TaC (rock salt): the strain along [111] under uniaxial stress that gives a chosen mean nearest-neighbour distance

At which strain along [111] under uniaxial stress does the mean nearest-neighbour distance of TaC (rock salt) come to 2.2364 Å? The tolerance is 0.0004 Å. Runs are done with PBE in VASP 6.6.1. The choice is limited to -3, -2, -1 and 0 %. Runs at other settings are not possible.

First setting -3 %. The value comes out as 2.2306 Å. Current value: too low. Since stretching a crystal usually moves its atoms apart, the search moves toward -2 %. The run at -2 % gives 2.2334 Å.

A straight line through the last two runs reaches the target at about -0.9 %. The nearest available setting is -1 %. It gives 2.2364 Å. This is within the tolerance. The search ends here.